## NaHO (P2_1/m): finding the biaxial strain in the (001) plane for a given mean nearest-neighbour distance

For NaHO (P2_1/m), which biaxial strain in the (001) plane gives a mean nearest-neighbour distance of 1.4007 Å, within 0.0005 Å? Each run is an r2SCAN calculation in the unnamed plane-wave code. Runs can be made only at -2, -1, 0, +1 and +2 %. Settings in between cannot be run.

At 0 %, the first run gives 1.4033 Å. The result exceeds the target. To find the direction, a second run is made at -2 %. Result: 1.4087 Å. The last two runs define a straight line. It hits the target near +1.0 %. The run at +1 %, the nearest setting, gives 1.4008 Å. The target was 1.4007 Å. This result is within the tolerance, so the search ends.